**Si (diamond): setting the density by biaxial strain in the (001) plane**

For Si (diamond), we search for the biaxial strain in the (001) plane that gives a density of 2.41 g/cm³, with a tolerance of 0.01 g/cm³. The calculations use LDA in CP2K. Calculations are limited to this set: -1, 0, +1 and +2 %.

At 0 %, our first calculation gives 2.38 g/cm³.

A value that is too low has to be corrected, and because stretching a crystal usually lowers its density, the correction means going to −1 %. That run gives 2.41 g/cm³. That is close enough to 2.41 g/cm³, and the search ends after two runs.